### Solving for share of N replaced by P: the volume per atom of YSc3In2N6 (C2/m)

The task: find the share of N replaced by P at which YSc3In2N6 (C2/m) has a volume per atom of 19.285 Å³, to within 0.400 Å³. We compute with LDA in SIESTA. Only 0, 33.3, 50, 83.3 and 100 % are available as settings for the runs.

The first run, at 83.3 %, gives 18.270 Å³. That is too low, and one run does not show which way to go, so we try 33.3 %. It gives 14.586 Å³.

Through the last two results, a straight line hits the target near 97 %. At 100 %, the nearest setting we can use, we get 19.416 Å³. The result meets the target 19.285 Å³ within the tolerance, and we stop here after three runs.